# Which of the crystals of space group R3 has the wanted transverse speed of sound

Which of 10 crystals of space group R3 has a transverse speed of sound of 3.618 km/s, within 0.090 km/s? We calculate the transverse speed of sound for one candidate at a time, using r2SCAN in the unnamed plane-wave code.

The following table gives the mean nearest-neighbour distance of every candidate, taken from earlier calculations.

```
candidate,mean nearest-neighbour distance (Å)
Sc3InO6,2.0706
ScAlGaInO6,1.9634
Si13Ge,2.3584
MgZnSi2O6,1.8108
ScGaIn2O6,2.0247
GaIn2BiO6,2.0736
Co4SiGe3,2.3280
PdPt3Te3Se5,2.6111
LuAl3O6,1.8966
AlGaIn2O6,1.9741
```

The choice was guided by earlier results for crystals of space group R3. In that group, those with a larger mean nearest-neighbour distance mostly have a lower transverse speed of sound. For Co4SiGe3, the first candidate, we get 3.326 km/s. The result is below the target. The next candidate should have a smaller mean nearest-neighbour distance. We choose GaIn2BiO6, at 2.0736 Å. It gives 2.734 km/s. For GaIn2BiO6, the result went the wrong way. The rule of thumb does not hold here. The mean nearest-neighbour distance alone does not decide the result. The search goes on. Since the result is too low, we look for a smaller mean nearest-neighbour distance. LuAl3O6 has 1.8966 Å. Its result is 4.306 km/s. From the last two results, a straight line suggests a mean nearest-neighbour distance near 1.9741 Å. We take AlGaIn2O6, whose mean nearest-neighbour distance is 1.9741 Å. The result is 3.754 km/s. This is too high. So we pick a crystal with a larger mean nearest-neighbour distance: ScGaIn2O6, with 2.0247 Å. It gives 3.573 km/s. This is within the tolerance. So this crystal is the one, found after five runs.